The task is to find, among 14 films that contain titanium, one with a work function of 4.641 eV within 0.060 eV. Candidates are calculated one after another using PBE in Quantum ESPRESSO.

Earlier calculations have already provided the mean nearest-neighbour distance for all the candidates, which are listed here.

<table>
<tr><th>candidate</th><th>crystal structure</th><th>film</th><th>mean nearest-neighbour distance (Å)</th></tr>
<tr><td>TiMoN2(10-10)</td><td>P-3m1</td><td>9.9 Å</td><td>2.088</td></tr>
<tr><td>Ti3CN2(10-10)</td><td>P-3m1</td><td>5.2 Å</td><td>1.935</td></tr>
<tr><td>TiNi3(0001)</td><td>P6_3/mmc</td><td>10.4 Å</td><td>2.483</td></tr>
<tr><td>TiTaSiGe(010)</td><td>Cm</td><td>7.1 Å</td><td>2.517</td></tr>
<tr><td>TiMo2N3(11-20)</td><td>–</td><td>9 Å, Ti at the surface</td><td>2.101</td></tr>
<tr><td>TiFeSb4(100)</td><td>I422</td><td>10.0 Å</td><td>2.718</td></tr>
<tr><td>TiSiGe(001)</td><td>C2/c</td><td>4.4 Å</td><td>2.528</td></tr>
<tr><td>TiTaRu2(110)</td><td>P4/mmm</td><td>6.6 Å</td><td>2.655</td></tr>
<tr><td>Ti2Pt5Mo3(100)</td><td>–</td><td>11 Å, Ti at the surface</td><td>2.713</td></tr>
<tr><td>TiGe2(100)</td><td>Fddd</td><td>7.6 Å</td><td>2.521</td></tr>
<tr><td>Zr2Ti3N5(110)</td><td>–</td><td>8 Å, Zr at the surface</td><td>2.104</td></tr>
<tr><td>ZrTiSi4(110)</td><td>F222</td><td>4.3 Å</td><td>2.476</td></tr>
<tr><td>Ti5CN4(010)</td><td>Immm</td><td>6.4 Å</td><td>2.069</td></tr>
<tr><td>TiNbCN(110)</td><td>P4/mmm</td><td>4.4 Å</td><td>2.091</td></tr>
</table>

Earlier results for films that contain titanium show that those with a larger mean nearest-neighbour distance mostly have a larger work function, and we use this to guide the choice. For TiSiGe(001), the first candidate, the calculated work function is 3.861 eV. To bring the value up, we pick a crystal with a larger mean nearest-neighbour distance: TiFeSb4(100), at 2.718 Å. This gives 4.637 eV. That is within the tolerance, so the search ends here after two runs.